### Finding a crystal with a target density among crystals that contain oxygen

This search runs through 14 crystals that contain oxygen, one PBE+D3(BJ) calculation in VASP 6.6.1 at a time, until a density of 6.06 g/cm³, within 0.10 g/cm³, turns up. Below, each candidate appears with its known mean atomic mass.

```
candidate                 mean atomic mass (u)
KTaO3 (cubic perovskite)                  53.6
HfO2 (P2_1/m)                             70.2
SiO2 (CdI2 type)                          20.0
SiO2 (Fddd)                               20.0
MnO (wurtzite)                            35.5
Sb2O3 (Fd-3m)                             58.3
CrO2 (CdI2 type)                          28.0
CoO (wurtzite)                            37.5
ZrO2 (P4_2/nmc)                           41.1
HfSiO4 (I4_1/amd)                         45.1
SnO (Pmmn)                                67.4
HfIn4SiO6 (C2)                            63.5
Al2O3 (P6_3/mmc)                          20.4
SrO (NiAs type)                           51.8
```

Earlier results for crystals that contain oxygen show that those with a higher mean atomic mass mostly have a higher density as well. This trend guides the choice of candidates. First up is CoO, yielding 5.56 g/cm³. The result falls short. The next candidate, ZrO2, has a higher mean atomic mass of 41.1 u and yields 6.05 g/cm³. With that, the search finds its crystal and ends.